Which of 10 crystals that contain phosphorus had a band gap of 2.456 eV, within 0.100 eV? To find out, we calculated the band gap of one candidate at a time, using HSE06@PBE in GPAW 26.7.0. All structures had been relaxed with PBEsol before we ran the calculations described here. To guide the search, we used the mean atomic mass, which was already known for all candidates. The table below gives it.

```
candidate	mean atomic mass (u)
Ga5InP6 (R3)	54.1
GaInP2 (Aem2)	61.6
AgPF4 (Cmmm)	35.8
Na2PNO6 (Pm)	18.7
Ga3P2N (Imm2)	47.5
AlIn3P4 (P3m1)	61.9
Sr3P4 (Fdd2)	55.3
Ca3SbPO8 (R3m)	30.8
Al2BAsP2 (I-4m2)	33.6
Al5In2AsP6 (Cm)	44.7
```

Our choice was guided by earlier results for crystals that contain phosphorus. In those, a higher mean atomic mass had mostly come with a smaller band gap. The first candidate was Na2PNO6, and its band gap came out as 5.203 eV. Since the value was too high, the next candidate needed a higher mean atomic mass. We took Ga3P2N (47.5 u), which gave 1.126 eV. A straight line through the last two results gave about 38.1 u for the mean atomic mass we needed. The closest candidate still available was AgPF4, at 35.8 u, and it gave 2.448 eV. That was close enough, and we had found the crystal we were after.